# A target Young's modulus among crystals of space group Cm

Calculations with GFN1-xTB in tblite 0.8.0 search 13 crystals of space group Cm for a Young's modulus of 74.28 GPa, within 3.00 GPa. One candidate is calculated at a time.

Earlier calculations provide the mean nearest-neighbour distance of all candidates. They are collected in the table below.

```
candidate    mean nearest-neighbour distance (Å)
Al3Ga3As2P4                                 2.41
WMoSe3S                                     2.48
Ga4SbAs5                                    2.49
Al3Ga3As5P                                  2.42
Si3Ge7                                      2.47
Al5AsP4                                     2.39
AlGaInP3                                    2.41
SiGe                                        2.44
Si2Ge4SnPb                                  2.50
In5As3P2                                    2.60
Si5GeSnC3                                   2.03
B3AsP2                                      1.99
Ga2AsP                                      2.46
```

For crystals of space group Cm, earlier results link a larger mean nearest-neighbour distance with a lower Young's modulus in most cases. The choice of the next candidate followed this rule.

1. The search begins with AlGaInP3, which gives 88.06 GPa.
2. The value is too high. The search moves to a larger mean nearest-neighbour distance. SiGe, with 2.44 Å, gives 102.79 GPa.
3. The result for SiGe goes against the rule of thumb. It lies further from the target. Factors other than the mean nearest-neighbour distance matter as well. The search goes on. To bring the value down, Si2Ge4SnPb (mean nearest-neighbour distance 2.50 Å, so larger) is tried: 74.71 GPa.

The crystal meets the condition. The search took three runs.